I looked for the share of I replaced by H that gives KI (rock salt) a lattice parameter a of 5.64 Å, allowing 0.07 Å either way. The calculations use PET-OMAD-S in UPET. The available runs cover 0, 25, 50, 75 and 100 % and nothing in between.

My first calculation is at 0 %. It gives 7.01 Å. My first run used a setting at one end of the available range, and the value came out too high. That left only the settings on one side. I ran 25 % next, and it gave 6.85 Å. I go further in the same direction, to 75 %, and obtain 6.33 Å.

The value moved toward the target but not enough, so I try 100 %, further along. It gives 5.61 Å. This result meets the target within the tolerance, and four runs were enough. Between the runs, the interpolated setting for exactly 5.64 Å is about 99.0 %.